Locating a specified ionisation energy among films that contain cadmium

This memo records a search among 10 films that contain cadmium for an ionisation energy of 3.8 eV within 0.1 eV, calculating one candidate at a time with PBEsol in VASP. The geometries used here come from an earlier relaxation with PBE. Candidate band gaps from earlier calculations are tabulated below.

```
candidate          crystal structure    film  band gap (eV)
BaCd2As2(10-11)                P-3m1  10.6 Å           0.53
Cd2TeSe(11-20)                  P3m1  11.3 Å           1.18
ZnCdSeS(11-20)                  P3m1   8.2 Å           1.77
ZnCd2S3(11-20)                  P3m1   4.1 Å           2.26
ZnCd2Se3(100)                  I-4m2   6.4 Å           1.45
ZnCdTeSe(11-20)                  R3m   8.8 Å           1.41
Cd5Te2Se2S(11-20)                R3m   8.9 Å           1.28
CdHgS2(11-20)                    R3m   8.4 Å           1.09
CdS(11-20)                  wurtzite   8.4 Å           1.78
Cd2As2O7(110)                   C2/m   5.6 Å           1.86
```

For films that contain cadmium, earlier results show that those with a larger band gap mostly have a higher ionisation energy. The next candidate is chosen on this basis. Candidate 1: ZnCd2Se3(100). Result: 5.6 eV. Since the value exceeds the target, CdHgS2(11-20) is chosen next for its smaller band gap of 1.09 eV. Result: 5.8 eV. The value for CdHgS2(11-20) is further from the target than before, which the rule of thumb does not predict. Other factors besides the band gap apply, and the search proceeds. To bring the value down, a crystal with a smaller band gap is taken: BaCd2As2(10-11), at 0.53 eV. Its result is 3.8 eV. This crystal satisfies the requirement, so no further candidates are checked. Total: three runs.